Crystals of space group P2 that contain sulfur: selection by effective electron mass

Which of 10 crystals of space group P2 that contain sulfur has an effective electron mass of 0.138 mₑ within 0.006 mₑ? Candidates calculated in turn with PBEsol using VASP. From earlier calculations, band gap is already available for each candidate:

| candidate | band gap (eV) |
|---|---|
| AlGaHgS4 | 1.87 |
| ZnCd5SeS5 | 1.00 |
| Zn6TeSe3S2 | 0.48 |
| ZnHgS2 | 0.34 |
| Mg3ZnBe2Cd2S8 | 2.56 |
| SiGeSnS6 | 1.08 |
| Zn2Cd2TeSe2S | 0.57 |
| Ca2AgAu3Si2S8 | 0.73 |
| MgZn2CdSe2S2 | 1.51 |
| GaInHgS4 | 1.30 |

Previous results for crystals of space group P2 that contain sulfur: larger band gap, mostly larger effective electron mass. Used to order the candidates.

1. Run 1, Zn6TeSe3S2: effective electron mass 0.084 mₑ.
2. To bring the result up, ZnCd5SeS5 is calculated next, with a larger band gap of 1.00 eV. It gives 0.108 mₑ.
3. Linear estimate puts the band gap at about 1.65 eV, so MgZn2CdSe2S2 (1.51 eV) is next. It gives 0.142 mₑ.

Accepted as the crystal looked for. Total: three runs.